**Searching crystals that contain cobalt for a given formation energy**

This section searches 15 crystals that contain cobalt for a formation energy of -1.75 eV/atom, with a tolerance of 0.04 eV/atom. We compute the formation energy of one candidate after another with PBE in VASP.

For each candidate, the mean nearest-neighbour distance is already known from previous calculations. The table collects these values.

```
candidate            mean nearest-neighbour distance (Å)
Co4NiRh (Cm)                                       2.476
MnCoNiRu (Pmmm)                                    2.545
LaCoSeO2 (Pmm2)                                    2.108
Fe5CoNi4 (C2/m)                                    2.500
Co3Cu2 (Immm)                                      2.445
MnAlCoSn (F-43m)                                   2.704
ZrCoRuSi2 (I-4m2)                                  2.445
Al2CoCu (R3m)                                      2.499
CoCuS2 (P-6m2)                                     2.183
NbCo2MoSi2 (Pmn2_1)                                2.377
LuCo2GeSn (I4mm)                                   2.490
Fe5Co (P-3m1)                                      2.466
FeCoNiPb (F-43m)                                   2.649
TaAl4Co2Mo (Pmm2)                                  2.628
Co8Si3Ge5 (R3)                                     2.342
```

For crystals that contain cobalt, previous results indicate that mean nearest-neighbour distance and formation energy mostly rise together, so that a larger mean nearest-neighbour distance points to a higher formation energy. This serves as a guide in the search.

The search starts with MnAlCoSn. Its formation energy is 0.16 eV/atom. Too high a value calls for a smaller mean nearest-neighbour distance. With 2.108 Å, LaCoSeO2 fits, and its calculation yields -1.74 eV/atom. With this crystal the search reaches its goal. It takes two runs in all.